The task in this entry is to find the biaxial strain in the (111) plane at which the strain normal to the plane of AlAs (zinc blende) comes to −0.5 %, with a tolerance of 0.1 %. I use PBEsol in GPAW 26.7.0. For this question I am restricted to runs at -2, -1, +1 and +2 %.

At −1 % the result is 0.6 %. The value so far is too high. Since a crystal that is stretched in a plane usually gets thinner across it, I move to +2 %, which gives −1.1 %. From the last two runs, a straight line points to about +0.9 %. At +1 %, the nearest available setting, the result is −0.5 %. This meets the target of −0.5 % within the tolerance, so no further run is needed.